## Density of states near the Fermi level among crystals of space group Fm-3m that contain silicon

For 8 crystals of space group Fm-3m that contain silicon, the density of states near the Fermi level is not yet known. The crystal that reaches 1.4 states/eV per atom, within 0.1 states/eV per atom, is located by calculating the candidates successively with PBEsol in GPAW. Listed below is the mean nearest-neighbour distance of each candidate, as found in earlier calculations.

| candidate | mean nearest-neighbour distance (Å) |
|---|---|
| V3Si | 2.545 |
| Au3Si | 2.805 |
| Os3Si | 2.611 |
| Mo3Si | 2.659 |
| Si3Sn | 2.837 |
| Cr3Si | 2.447 |
| Ru3Si | 2.581 |
| Fe3Si | 2.406 |

Within crystals of space group Fm-3m that contain silicon, earlier calculations show that a lower density of states near the Fermi level mostly accompanies a larger mean nearest-neighbour distance. Candidates are chosen with this in mind.

Si3Sn is calculated first and gives 0.6 states/eV per atom.

The value lies below the target. The search therefore turns to Ru3Si, whose mean nearest-neighbour distance of 2.581 Å is smaller, and obtains 1.3 states/eV per atom.

This crystal therefore meets the requirement, and the search ends.